This section identifies which of 8 crystals of space group R3m reaches a mean nearest-neighbour distance of 2.50 Å to within 0.02 Å. Each candidate is calculated in turn with PET-MAD-S 1.6 in UPET.

The table below gives the known mean atomic mass for every candidate.

| candidate | mean atomic mass (u) |
|---|---|
| K4Ta3NbS12 | 58.8 |
| InTlSe2 | 119.3 |
| AlBBiAs | 80.4 |
| Cd3PbTe4 | 131.9 |
| ZrNbC | 65.4 |
| BaSrBrN | 79.7 |
| GaInBiSb | 128.8 |
| Be2Pb2As3P | 86.0 |

Among crystals of space group R3m, a higher mean atomic mass mostly goes with a larger mean nearest-neighbour distance, according to earlier results. The search uses this trend.

The calculation begins with InTlSe2 and yields 2.90 Å.

This is above the target, so a crystal with a lower mean atomic mass is next: BaSrBrN, with 79.7 u. It gives 2.84 Å.

Since the result exceeds the target, the next candidate has a lower mean atomic mass. This is K4Ta3NbS12 (58.8 u), which gives 2.51 Å.

This crystal is therefore the one sought, found after three runs.